### Adjusting strain along [010] under uniaxial stress to set the volume per atom of LiNbO3 (C2/m)

Target: a volume per atom of 11.95 Å³ (tolerance 0.02 Å³) for LiNbO3 (C2/m), adjusted through the strain along [010] under uniaxial stress. Method: PBEsol, Quantum ESPRESSO. The computed settings are restricted to -1.6, -0.8, 0, +0.8 and +1.6 %.

The initial calculation at −1.6 % yields 11.79 Å³.

Because stretching a crystal usually gives it more volume and the present value is too low, setting 0 % was taken next. It gave 11.95 Å³. The deviation from the target of 11.95 Å³ is within the tolerance, and the search ends after two runs.